Our target is a bulk modulus of 227.1 GPa, within 4.0 GPa, among 10 crystals of space group C2/m that contain molybdenum. The bulk modulus is calculated one crystal at a time with PET-OMat-S in UPET.

The table lists the formation energy of each candidate, as known from earlier calculations.

<table>
<tr><th>candidate</th><th>formation energy (eV/atom)</th></tr>
<tr><td>Ni4ReMo</td><td>−0.0646</td></tr>
<tr><td>ZrTi2MoC4</td><td>−0.6621</td></tr>
<tr><td>Ag3Mo5</td><td>0.5063</td></tr>
<tr><td>HfMo2N3</td><td>−0.7879</td></tr>
<tr><td>AgMo7</td><td>0.2454</td></tr>
<tr><td>Pt2MoSnS8</td><td>−0.3557</td></tr>
<tr><td>Hf2TiMoC4</td><td>−0.7317</td></tr>
<tr><td>TaW2Mo2</td><td>−0.0756</td></tr>
<tr><td>NbWMo2</td><td>−0.0559</td></tr>
<tr><td>Zr4Fe3Mo5</td><td>−0.1226</td></tr>
</table>

For crystals of space group C2/m that contain molybdenum, earlier results suggest a simple rule: a higher formation energy mostly means a lower bulk modulus. We follow it here.

1. The first candidate, TaW2Mo2, comes out at 257.2 GPa.
2. Above the target, so we choose NbWMo2, whose formation energy of −0.0559 eV/atom is higher, and obtain 243.3 GPa.
3. Since the result is above the target, we pick AgMo7, with a higher formation energy of 0.2454 eV/atom. Result: 224.8 GPa.

So this is the crystal we wanted, and the search ends here.